Finding the pressure that gives Si3N4 (P6_3/m) the wanted minimum direct gap

At which pressure does Si3N4 (P6_3/m) have a minimum direct gap of 5.99 eV? We accept a deviation of 0.01 eV. The calculations use HSE06@PBE in GPAW 26.7.0. We did not relax the structures with the same method. The relaxation was done before, with PBE. The available settings are 0, 2, 4 and 8 GPa. No other values can be used.

The search starts at 0 GPa, with a result of 5.96 eV.
The result of the first run, at an end setting, is too low. This leaves settings on one side only. So 2 GPa is the next choice. It gives 5.99 eV.
The result at 2 GPa is 5.99 eV. This is close enough to 5.99 eV, so we stop here.